**Finding the right biaxial strain in the (0001) plane for a target minimum direct gap of AlCuO2 (R-3m)**

Using PBEsol in FLEUR, we search for the biaxial strain in the (0001) plane that gives AlCuO2 (R-3m) a minimum direct gap of 2.481 eV, within a tolerance of 0.005 eV. In this set of calculations, runs are possible at -1.6, -0.8, 0, +0.8 and +1.6 % and nowhere in between.

A first run at 0 % comes out at 2.530 eV. Too high so far. A second run at -0.8 %, to learn the direction, gives 2.505 eV.

A straight line through the last two runs reaches the target at about -1.57 %. The nearest available setting is -1.6 %, and it gives 2.480 eV. That is within the tolerance, so the search ends here after three runs.